The task is to find the strain along [100] under uniaxial stress at which the density of PtSi2SnC2 (Imm2) reaches 7.546 g/cm³, within 0.008 g/cm³. Calculations with PBE in the unnamed code answer this. Calculations are available only at -1, 0, +1 and +2 %.

At 0 %, the first run gives 7.592 g/cm³. A result that is too high calls for a change of setting. The change is chosen because stretching a crystal usually lowers its density. +2 % is taken next. It yields 7.491 g/cm³.

A linear estimate gives about +0.9 %. The run is made at +1 %, as close as the settings allow. The result is 7.541 g/cm³. This value is close enough to the target. The search is complete.